From 11 films with (11-20) faces, a crystal with an ionisation energy of 8.35 eV, within 0.20 eV, is to be found. Candidates are calculated singly with HSE06@PBE in GPAW 26.7.0. Relaxation of the crystal structures had been carried out with LDA in advance. For each candidate, the band gap from previous calculations is shown in the table below.

\begin{tabular}{lrrr}
\hline
candidate & crystal structure & film & band gap (eV) \\
\hline
LiGaO2(11-20) & R-3m & 8.7 Å & 4.411 \\
MgZnO2(11-20) & R-3m & 5.9 Å & 2.838 \\
BaCa2Sb2(11-20) & P-3m1 & 7.6 Å & 1.495 \\
Zn4SeS3(11-20) & P3m1 & 7.6 Å & 3.740 \\
CaZrO3(11-20) & P3m1 & 5.3 Å & 4.921 \\
Y3C2Br(11-20) & P-3m1 & 7.2 Å & 1.095 \\
Al2AsP(11-20) & P3m1 & 3.9 Å & 2.868 \\
Li2NbBiO6(11-20) & R-3 & 7.7 Å & 2.654 \\
RbLiO(11-20) & P6\_3/mmc & 5.1 Å & 2.551 \\
Sr2CaF6(11-20) & P-3m1 & 7.9 Å & 7.611 \\
SrHfN2(11-20) & R-3m & 6.6 Å & 1.900 \\
\hline
\end{tabular}

Among films with (11-20) faces, a larger band gap has mostly been found together with a higher ionisation energy in earlier calculations, and the search is guided accordingly.

The search starts with CaZrO3(11-20), for which 6.27 eV is obtained.

Too low. A larger band gap is chosen next, that of Sr2CaF6(11-20) (7.611 eV), which yields 8.39 eV.

This matches 8.35 eV within the tolerance, so the search is concluded with this crystal.